The question is which of the 12 crystals of three elements reaches a minimum direct gap of 1.14 eV within 0.20 eV. Each candidate gets its own calculation with HSE06@PBE in GPAW. Before these calculations, all crystal structures had been relaxed with PBE. The candidates and their known mean atomic mass are as follows:

| candidate | structure | mean atomic mass (u) |
|---|---|---|
| GaHO2 | Pa-3 | 26 |
| NaInF4 | R-3m | 36 |
| Al6As5P | P3m1 | 47 |
| GaAl3N4 | P3m1 | 26 |
| Al2InSb3 | Imm2 | 89 |
| Li3PTe4 | I-42m | 70 |
| Hg4GeS6 | Cc | 97 |
| TlClO4 | F-43m | 51 |
| TaSbO5 | P2/m | 55 |
| Zr3Si3N8 | R3 | 34 |
| AlBiO4 | P3_121 | 50 |
| RbReO4 | I4_1/a | 56 |

The candidates are crystals of three elements. In earlier results for such crystals, a higher mean atomic mass mostly went with a smaller minimum direct gap. This rule guides the search.

The first calculation, for RbReO4, gives 6.00 eV. That is too high. The next candidate has a higher mean atomic mass. It is Hg4GeS6, at 97 u, and it gives 1.11 eV. This crystal is the one sought. No further candidates need checking.